Among 13 crystals of two elements, one with a transverse speed of sound of 2.504 km/s (within 0.040 km/s) is sought. Candidates are calculated one after the other with MEAM in LAMMPS.

Earlier calculations provide volume per atom for all candidates, as summarised below.

```json
[
  {"candidate": "Fe3Co", "structure": "Fm-3m", "volume per atom (Å³)": 11.6},
  {"candidate": "CoCu3", "structure": "Pmmm", "volume per atom (Å³)": 11.8},
  {"candidate": "MgAl", "structure": "WC type", "volume per atom (Å³)": 19.9},
  {"candidate": "CrNi3", "structure": "P-6m2", "volume per atom (Å³)": 11.2},
  {"candidate": "FePd", "structure": "P3m1", "volume per atom (Å³)": 13.5},
  {"candidate": "CoCu", "structure": "Fd-3m", "volume per atom (Å³)": 11.6},
  {"candidate": "MnCo3", "structure": "C2/m", "volume per atom (Å³)": 11.2},
  {"candidate": "CoNi7", "structure": "Fm-3m", "volume per atom (Å³)": 11.0},
  {"candidate": "Cu3Pt2", "structure": "R-3m", "volume per atom (Å³)": 13.4},
  {"candidate": "CoNi6", "structure": "C2/m", "volume per atom (Å³)": 11.0},
  {"candidate": "MnCo3", "structure": "P-6m2", "volume per atom (Å³)": 11.3},
  {"candidate": "CoCu", "structure": "Pmm2", "volume per atom (Å³)": 11.6},
  {"candidate": "NiPd", "structure": "P4/nmm", "volume per atom (Å³)": 13.0}
]
```

Since earlier results for crystals of two elements show that a lower transverse speed of sound is mostly found together with a larger volume per atom, the candidates were chosen accordingly. The search begins with CrNi3. Its transverse speed of sound comes out as 2.943 km/s. As the result is above the target, FePd was chosen next for its larger volume per atom (13.5 Å³). This gives 2.168 km/s. From a straight line through the two most recent results, a volume per atom of about 12.5 Å³ is expected to meet the target. NiPd, with 13.0 Å³, is nearest among those left and yields 2.490 km/s. This is therefore the crystal that was being looked for, with the target of 2.504 km/s met within tolerance.